The search covers 10 crystals of two elements for an electronic permittivity of 2.861, within 0.090. Each candidate is run separately with PBE+D3 in VASP 6.6.1.

Earlier calculations already provide the band gaps of the candidates, shown here:

```
candidate,band gap (eV)
BeCl2 (Ibam),6.52
AlN (wurtzite),4.18
AlP (zinc blende),1.60
NaI (rock salt),3.74
BeCl2 (CdI2 type),5.82
MgF2 (fluorite),6.29
NaBr (rock salt),4.19
BeCl2 (fluorite),1.93
SrF2 (fluorite),6.82
NaCl (rock salt),5.10
```

Since a larger band gap has mostly meant a lower electronic permittivity for crystals of two elements in earlier results, the next candidate is picked by its band gap.

First candidate: BeCl2 (fluorite), with an electronic permittivity of 4.544. To come down, the next choice is NaI, whose band gap of 3.74 eV is larger. It gives 3.430. A straight line through the last two results puts the target at a band gap of about 4.66 eV. Of those left, NaCl comes nearest (5.10 eV) and gives 2.503. From the last two results, a straight line points to a band gap near 4.57 eV. NaBr is nearest among those left, with 4.19 eV, and gives 2.876. This is the crystal that was wanted, and the search ends.